Calculations with SevenNet-0, carried out in SevenNet, were used to determine the share of Ge replaced by Si at which the lattice parameter c of Ge2N2O (Cmc2_1) equals 4.996 Å within 0.010 Å. Results exist for the settings 0, 25, 50, 75 and 100 % only. Intermediate settings were not computed.

A first calculation at 75 % gives 4.965 Å.

The result lies below the target. To establish the direction, a second calculation is performed at 25 %, which yields 5.113 Å.

The results at 25 % and 75 % bracket the target. A run at the intermediate setting 50 % gives 5.039 Å.

For this entry no available setting is accepted. The target, 4.996 Å, falls between the results at 50 % and 75 %, two neighbouring settings, and neither is within the tolerance. The closest value, 4.965 Å, comes from 75 %. On a straight line between the two results the target corresponds to about 65 %.